### Finding the pressure at which HfTa2SiC2 (P-3m1) attains a chosen lattice parameter a

I sought the pressure at which the lattice parameter a of HfTa2SiC2 (P-3m1) reaches 3.1704 Å within 0.0020 Å, using MACE-MPA-0 calculations in MACE 0.3.16. Calculations can be carried out only at the following settings: 0, 2.5, 5 and 10 GPa.

The first run, at 0 GPa, gave 3.1761 Å. It is known that pressure usually shortens the lattice parameters. As my value so far was too high, I moved to 2.5 GPa, where the calculation gave 3.1661 Å. For the adjacent settings 0 GPa and 2.5 GPa, the results enclose 3.1704 Å but remain outside the tolerance. I found the closest agreement for 2.5 GPa, with 3.1661 Å. Linear interpolation between 0 GPa and 2.5 GPa suggests that the target corresponds to about 1.4 GPa.